Our goal is a crystal with a band gap of 4.23 eV, within 0.10 eV, among 12 crystals that contain zinc. With PBE0 in the unnamed plane-wave code, we calculate one candidate at a time until we find one. The crystal structures used here had been relaxed beforehand with PBE.

For each candidate we already know the mean atomic mass, as listed below.

```
candidate,structure,mean atomic mass (u)
Mg3ZnO4,P4/mmm,25.29
ZnCr2S4,spinel,42.52
Nb2ZnCdO7,C2,43.24
ZnIn2GeO6,P-6m2,46.36
MgZnO2,Cm,30.42
Zn2SeS,P-4m2,60.45
ZnTe,P6_222,96.49
ZnInTlO4,R3m,64.08
MgZnO2,Pmc2_1,30.42
ScZnTlO4,R3m,54.10
Zn6Al3GaO12,Cm,33.41
ZnAlTlO4,R3m,51.53
```

Since earlier results for crystals that contain zinc show that those with a higher mean atomic mass mostly have a smaller band gap, we let the mean atomic mass guide our choice.

1. The calculation for ZnAlTlO4, our first candidate, yields 2.95 eV.
2. Since we are below the target, the next candidate should have a lower mean atomic mass. We choose Zn6Al3GaO12, whose mean atomic mass is 33.41 u, and get 3.93 eV.
3. Too low. A crystal with a lower mean atomic mass should bring us closer, so we try MgZnO2 (Cm) with 30.42 u, which gives 4.25 eV.

The search among the crystals is complete, since this one meets the target of 4.23 eV.